Share of S replaced by Te required for a given mean nearest-neighbour distance of HfSn2SeS5 (single layer)

Calculations with PBEsol in VASP are used to find the share of S replaced by Te that gives HfSn2SeS5 (single layer) a mean nearest-neighbour distance of 2.700 Å, with a tolerance of 0.010 Å. Runs are available at 0, 20, 60, 80 and 100 % and at no intermediate or further settings.

At 0 %, the first calculation gives 2.565 Å. The first run used a setting at one end of the available range, and the result was too low. Only settings on one side are therefore left, and 20 % was run next. It gave 2.589 Å. Continuing in the same direction to 60 % gives 2.702 Å, as the previous step was too short. This meets the target within the tolerance. The search stops here, with three runs made in total.